# Finding the biaxial strain in the (0001) plane that gives SrCeO3 (P3m1) the volume per atom we want

We run GPAW 26.7.0 with PBE+D3 on SrCeO3 (P3m1) and change the biaxial strain in the (0001) plane until the volume per atom lands on 15.703 Å³, within 0.020 Å³. The settings we can actually compute are 0, +0.8, +1.6 and +2.4 %, and that is the full list.

We begin with 0 %, which gives 15.406 Å³. Right now we are too low. Here the physics helps: stretching a crystal usually gives it more volume. That points us to +0.8 %, which gives 15.514 Å³. If we draw a straight line through the last two points, it reaches the target near +2.20 %. We run the closest available setting, +2.4 %, and get 15.713 Å³. We are within the tolerance now, so we can stop. In total it takes three runs.

Here are all the runs we just went through, in the order we made them.

| strain (%) | volume per atom (Å³) |
|---|---|
| 0 | 15.406 |
| 0.8 | 15.514 |
| 2.4 | 15.713 |